Here I look among 9 crystals that contain zinc for one with a minimum direct gap of 0.533 eV within 0.100 eV, calculating each candidate in turn with PBEsol in FLEUR. The structures used here had already been relaxed with PBE.

The mean atomic mass of each candidate is already known and listed below.

```
candidate  structure  mean atomic mass (u)
MgZnHgTe3       P3m1                112.18
Mg3ZnO4         Cmmm                 25.29
ZnCdTeSe         R3m                 96.09
ZnPbTeSe        P3m1                119.79
Zn4CdS5        I-4m2                 53.42
Mg4ZnO5         I4/m                 24.26
MgZnO2        P4/mmm                 30.42
SrMgZnN2        P2/c                 41.06
MgZnCdS3        P3m1                 49.71
```

I choose using a trend from earlier results for crystals that contain zinc: where the mean atomic mass is higher, the minimum direct gap is mostly smaller.

My first choice is Mg3ZnO4, which gives 3.147 eV.

To bring the value down I need a higher mean atomic mass, so I calculate MgZnHgTe3 (112.18 u) and find 0.288 eV.

A linear estimate from the last two results gives a mean atomic mass of about 104.73 u. The closest remaining candidate is ZnCdTeSe (96.09 u), which yields 0.519 eV.

The result is within the tolerance, so this is the crystal I wanted.